**The density of states near the Fermi level of BaSrIrO4 (I4mm) as a function of strain along [100] under uniaxial stress**

Calculations with PBE, done in VASP 6.6.1, are used to find the strain along [100] under uniaxial stress at which the density of states near the Fermi level of BaSrIrO4 (I4mm) comes to 0.513 states/eV per atom, within a tolerance of 0.010 states/eV per atom. For reference, the available settings are -4.5, -3, -1.5 and 0 %, and no others.

At 0 %, the first calculation yields 0.564 states/eV per atom. A value above the target at the outermost setting leaves settings on one side only. The next, -1.5 %, yields 0.517 states/eV per atom. That is close enough to the target of 0.513 states/eV per atom, and the search stops here.